**Search of crystals of space group R32 by formation energy**

We look for a crystal with a formation energy of -2.453 eV/atom, allowing 0.100 eV/atom. There are 16 candidates, all crystals of space group R32. The calculations use MACE-MPA-0 in MACE 0.3.16, one candidate at a time. Earlier calculations give the mean nearest-neighbour distance of each candidate. The table lists them.

| candidate | mean nearest-neighbour distance (Å) |
|---|---|
| YAlO3 | 2.027 |
| BaZrGa2O6 | 2.053 |
| HfCdO3 | 2.126 |
| SrSc2NbO6 | 2.015 |
| CaZrRu2O6 | 2.060 |
| CsLiNb2S6 | 2.553 |
| PtRh5B6 | 2.104 |
| Y2ZrPbO6 | 2.141 |
| Ta2WN3 | 2.204 |
| LaSc2BiO6 | 2.157 |
| CaZrAl2O6 | 1.952 |
| LaTiAl2O6 | 1.965 |
| Nb3V3Si2 | 2.516 |
| SrLu2SnO6 | 2.086 |
| Zr2HfS3 | 2.620 |
| MgGeO3 | 1.953 |

The rule for crystals of space group R32 is simple. A larger mean nearest-neighbour distance mostly comes with a higher formation energy. So mean nearest-neighbour distance guides the search.

1. The calculation for LaTiAl2O6 comes first. It gives a formation energy of -3.099 eV/atom.
2. The value is too low. A larger mean nearest-neighbour distance should help, so we try PtRh5B6 (2.104 Å). It gives -0.366 eV/atom.
3. A straight line through the last two results puts the target at a mean nearest-neighbour distance of about 1.998 Å. Of those left, SrSc2NbO6 comes nearest, with 2.015 Å. It gives -3.049 eV/atom.
4. Draw a straight line through the last two results. It meets the target at a mean nearest-neighbour distance of about 2.035 Å. So we try YAlO3, whose mean nearest-neighbour distance is 2.027 Å. It gives -3.242 eV/atom.
5. The rule of thumb did not hold for YAlO3. Its result moved away from the target. The mean nearest-neighbour distance is not all that counts. The search goes on. With the value below the target, a candidate with a larger mean nearest-neighbour distance is needed, and CaZrRu2O6 (2.060 Å) gives -1.986 eV/atom.
6. Too high. Next is BaZrGa2O6, whose mean nearest-neighbour distance is smaller (2.053 Å). The result is -2.398 eV/atom.

This crystal fits. The search stops here.